Out of 16 silicon-doped crystals, we want the one with a maximum gap near the Fermi level of 0.547 eV, within 0.100 eV. Candidates are calculated in turn with r2SCAN, using the unnamed code.

For each candidate, the distance to the site's neighbours is already known from earlier calculations, as listed here.

```
candidate   crystal structure                      defect  mean distance to neighbours (Å)
Ga2AsP                  P-4m2  Si-doped, cell of 32 atoms                            2.372
YSc5In2N8                 R3m  Si-doped, cell of 48 atoms                            2.585
AlGa2InO6                  R3  Si-doped, cell of 40 atoms                            1.852
GaInHgTe4                 I-4  Si-doped, cell of 35 atoms                            2.579
AlGa2N3                    R3  Si-doped, cell of 48 atoms                            1.788
Zn3Al2SnO8                 Cm  Si-doped, cell of 28 atoms                            1.755
Cu2GeO4              I4_1/amd  Si-doped, cell of 28 atoms                            1.648
AlInAsP                  Pmm2  Si-doped, cell of 32 atoms                            2.499
CdGeP2                  I-42d  Si-doped, cell of 32 atoms                            2.490
VCr2AlO6                   R3  Si-doped, cell of 40 atoms                            1.818
Sc3Ga2InN6                 Cm  Si-doped, cell of 24 atoms                            2.022
Ca2Be4As3P                 Cm  Si-doped, cell of 50 atoms                            2.276
Cu2ZnSnS4                 I-4  Si-doped, cell of 40 atoms                            2.168
PtS                  P4_2/mmc  Si-doped, cell of 32 atoms                            2.313
InCdSbTe                  R3m  Si-doped, cell of 28 atoms                            2.584
NbInO4                   P2/c  Si-doped, cell of 24 atoms                            1.858
```

For silicon-doped crystals, earlier results point to a pattern: when the distance to the site's neighbours is larger, the maximum gap near the Fermi level is mostly smaller. We choose candidates with that in mind. First up is Si-doped NbInO4, which gives 3.208 eV. Since that is too high, we choose Si-doped YSc5In2N8, with a larger distance to the site's neighbours of 2.585 Å, and obtain 0.295 eV. A straight line through the last two results puts the target at a distance to the site's neighbours of about 2.522 Å. The nearest remaining candidate is Si-doped AlInAsP, at 2.499 Å, and it gives 1.376 eV. Drawing a line through the last two points, the target sits near a distance to the site's neighbours of 2.565 Å. Si-doped GaInHgTe4 comes closest with 2.579 Å and gives 0.957 eV. That is too high, so the next pick has a larger distance to the site's neighbours: Si-doped InCdSbTe, at 2.584 Å. It gives 0.548 eV. That matches the target 0.547 eV within the tolerance, so this is the crystal we wanted.